Among 13 crystals that contain silicon, we looked for one with a maximum zone-centre phonon frequency without LO shift of 404.29 cm⁻¹, allowing 6.00 cm⁻¹, and evaluated the candidates one by one with PET-OMAD-S in UPET. The mean nearest-neighbour distance of every candidate is available from earlier calculations and is collected here.

```
candidate   structure  mean nearest-neighbour distance (Å)
Si7Ge3Sn4         R3m                               2.4677
ZrNbSi2        Pmc2_1                               2.5456
Si5Sn2C          Cmm2                               2.2007
Si3Sn7           Imm2                               2.7595
SiGe2Pb           R3m                               2.4814
Hf2SiC         Pmc2_1                               2.3144
TaSiAs         P4/nmm                               2.5959
Hf4Ta5VSi6         P3                               2.6057
Si7Ge             R3m                               2.3555
Si5Ge4Sn          R3m                               2.4070
VSi2           I4/mmm                               2.5267
HfPdSi           Pnma                               2.5490
BaAlSi          P-6m2                               2.8328
```

Among crystals that contain silicon, a larger mean nearest-neighbour distance has mostly gone with a lower maximum zone-centre phonon frequency without LO shift in earlier results, and this guides which candidate to try. A first calculation for Si7Ge3Sn4 yields a maximum zone-centre phonon frequency without LO shift of 458.28 cm⁻¹. Since the result is too high, we chose TaSiAs, whose mean nearest-neighbour distance is larger at 2.5959 Å, and obtained 417.13 cm⁻¹. A linear estimate from the last two results points to a mean nearest-neighbour distance of about 2.6359 Å. Among those left, Hf4Ta5VSi6 (2.6057 Å) is closest, with a result of 407.85 cm⁻¹. With this the target of 404.29 cm⁻¹ is met within the tolerance, and this crystal is the answer.